### Adjustment of strain along [11-20] under uniaxial stress to obtain a prescribed volume per atom for Li2SnF6 (P-31m)

It is to be determined at which strain along [11-20] under uniaxial stress the volume per atom of Li2SnF6 (P-31m) reaches 11.584 Å³, within 0.004 Å³. This is answered by calculations with PW91 in SIESTA 5.4.2. Runs are restricted to the settings -0.5, 0, +0.5 and +1 %.

The initial setting is 0 %, for which the calculation gives 11.531 Å³.

So far the result is too low. It is known that stretching a crystal usually gives it more volume. The search is therefore moved to +1 %, and 11.586 Å³ is obtained. The target is thereby met within the tolerance, so no further runs are made.